# Gap between filled and empty levels across tellurium-doped crystals that contain selenium: looking for a match to the target

We looked for a crystal among 11 tellurium-doped crystals that contain selenium whose gap between filled and empty levels is 1.00 eV, within 0.07 eV, calculating one candidate at a time using r2SCAN in the unnamed code.

Below, each candidate is listed with its distance to the site's neighbours as found in earlier calculations.

```
candidate     crystal structure                             defect  mean distance to neighbours (Å)
Ga2Se2S                    Imm2         Te-doped, cell of 45 atoms                             2.61
NaCrSe2                    R-3m         Te-doped, cell of 28 atoms                             2.71
MgCdSeS                    Pmm2         Te-doped, cell of 32 atoms                             2.76
CdHg2Se2S                Cmc2_1         Te-doped, cell of 36 atoms                             2.79
HfSe2                         –  Te-doped, sheet, cell of 48 atoms                             2.89
Ag2HgSnSe2S2                 C2         Te-doped, cell of 32 atoms                             2.79
Zn5HgSeS5                  P3m1         Te-doped, cell of 48 atoms                             2.56
Ga4CdSb4Se                  R3m         Te-doped, cell of 30 atoms                             2.77
GeSe2                     I-42d         Te-doped, cell of 48 atoms                             2.57
Ga4SnSb2Se                I-42m         Te-doped, cell of 32 atoms                             2.76
GaCdSbSe                    R3m         Te-doped, cell of 52 atoms                             2.79
```

Among tellurium-doped crystals that contain selenium, a larger distance to the site's neighbours has mostly gone with a smaller gap between filled and empty levels in earlier results, and the search uses this.

First in line is Te-doped Ga4CdSb4Se. Its gap between filled and empty levels is 0.00 eV. The result lies below the target. We therefore moved to a smaller distance to the site's neighbours and tried Te-doped Ga2Se2S (2.61 Å), which gives 1.80 eV. The last two results, joined by a straight line, suggest a distance to the site's neighbours of about 2.68 Å. The nearest candidate still available is Te-doped NaCrSe2 at 2.71 Å. It gives 1.00 eV. The search is finished: this is the crystal that was sought, found after three runs.